The task is to pick from 11 crystals of space group I4/mmm that contain oxygen the one whose volume per atom comes within 0.7 Å³ of 37.3 Å³. Calculations with MACE-MPA-0 in MACE are run for one candidate at a time. The table below gives the mean atomic mass of each candidate, which is known in advance.

| candidate | mean atomic mass (u) |
|---|---|
| HfSn2O6 | 56.9 |
| Sr4Sc2TaNbO12 | 45.3 |
| Ba4Sb2O | 115.5 |
| MgIn2O4 | 45.4 |
| Y2AgO4 | 50.0 |
| Sr2CrO4 | 41.6 |
| Sr3Ru2Br2O5 | 58.7 |
| Ta2O5 | 63.1 |
| Sr5Se4O | 77.0 |
| Ba3In2O6 | 67.1 |
| Ba4Zr2HfTiO12 | 57.5 |

Earlier results give a useful hint here. For crystals of space group I4/mmm that contain oxygen, a higher mean atomic mass mostly goes together with a larger volume per atom, so we can use the mean atomic mass of each candidate to guide the choice.

For Y2AgO4, our first candidate, the result is 13.7 Å³. Since the result is too low, we choose Ba4Sb2O, whose mean atomic mass of 115.5 u is higher. The calculation gives 37.2 Å³. We have therefore found the crystal we were looking for, after two runs in total.